### A crystal with the wanted net spin moment per atom among crystals that contain copper

The question was which of these 10 crystals that contain copper has a net spin moment per atom of 0.74 μB, give or take 0.03 μB. I ran the candidates one by one with PBEsol in SIESTA. All crystal structures come from an earlier relaxation with PBE.

These are the densities of states near the Fermi level from earlier calculations, one per candidate.

| candidate | structure | DOS within 0.2 eV of the Fermi level (states/eV per atom) |
|---|---|---|
| Ba2CuI2Cl4 | I4/mmm | 0.36 |
| In2CuSnO6 | P-6m2 | 0.20 |
| CoNi2Cu | R3m | 1.09 |
| HfCdCu2O4 | P-3m1 | 0.44 |
| CoNiCu | Imm2 | 1.21 |
| Co2Cu3 | R-3m | 0.90 |
| Ni2CuO3 | I4/mmm | 0.62 |
| CoNiCu | I4mm | 0.91 |
| CoNiCu2 | Cmmm | 1.28 |
| FeCuSeO | P3m1 | 0.64 |

Among crystals that contain copper, a higher density of states near the Fermi level mostly goes with a larger net spin moment per atom. That guides the choice here. HfCdCu2O4 came first, with a result of 0.00 μB. That is too low, so I picked a crystal with a higher density of states near the Fermi level: CoNiCu (Imm2), at 1.21 states/eV per atom. It gave 0.77 μB. This one fits, so I stopped here.